The task is to find, among 11 crystals that contain tellurium, one whose elastic constant C44 is 42.1 GPa within 0.8 GPa. The elastic constant C44 comes from HSE06 calculations in the unnamed code, run for one candidate at a time. Earlier calculations give the volume per atom for every candidate, listed below.

| candidate | structure | volume per atom (Å³) |
|---|---|---|
| Zn2AlAuTe4 | I-42m | 29.50 |
| BeCu3Te4 | P-43m | 24.38 |
| Al2CdTe4 | P-42m | 32.84 |
| Al3CuP2Te2 | P-4m2 | 23.80 |
| CaAl2Te4 | P-42m | 36.93 |
| CdTe | R3m | 35.36 |
| Al2HgTe4 | P-42m | 32.70 |
| MgTe | R3m | 33.76 |
| Zn2AlAgTe4 | I-42m | 29.90 |
| ZnAl2Te4 | P-42m | 30.78 |
| Mg2Cd3Te5 | I-4m2 | 34.69 |

Earlier results for crystals that contain tellurium show that those with a larger volume per atom mostly have a lower elastic constant C44. That guides the choice of the next candidate.

First up is ZnAl2Te4. Its elastic constant C44 comes out at 28.0 GPa.

To bring the value up, the next candidate has a smaller volume per atom: BeCu3Te4 (24.38 Å³). The result is 13.9 GPa.

The result for BeCu3Te4 moved away from the target, against the rule of thumb, so the volume per atom is not all that matters here. The search goes on. To bring the value up, the next candidate has a smaller volume per atom: Al3CuP2Te2 (23.80 Å³). The result is 42.5 GPa.

That matches the target within the tolerance, so the search stops with this crystal.